The goal is to find the pressure that gives La2MnAlO6 (P4/mmm) a mean nearest-neighbour distance of 2.00 Å, within 0.01 Å. Calculations with PBEsol in VASP are used for this. Runs are possible only at the following settings: 0, 4, 8 and 16 GPa.

I started at 0 GPa. This gives 2.05 Å. So far the result is too high. Since pressure usually brings the atoms closer together, the next setting should be 8 GPa. The run with 8 GPa gives 2.02 Å. A linear estimate from the last two runs puts the target near 13.3 GPa. The closest setting I can use is 16 GPa. The result there is 2.00 Å. The result matches 2.00 Å within the tolerance. So the search stops after three runs.

The runs described so far are listed below. The first run is at the top.

| pressure (GPa) | mean nearest-neighbour distance (Å) |
|---|---|
| 0 | 2.05 |
| 8 | 2.02 |
| 16 | 2.00 |